BaSrTi2O6 (P4/mmm), strain normal to the plane. Want -1.280 %, within 0.100 %. Will scan biaxial strain in the (001) plane. PET-OMat-S calculations in UPET. We can compute at -2, -1, +1 and +2 % and at no other settings.

At -2 % the value is 1.455 %.

The result is too high. From physics, a crystal that is stretched in a plane usually gets thinner across it. So the search goes to -1 %. It gives 0.707 %.

A line through the last two points hits the target near +1.7 %. Closest option is +2 %. Got -1.296 %.

That is within the tolerance. We stop here.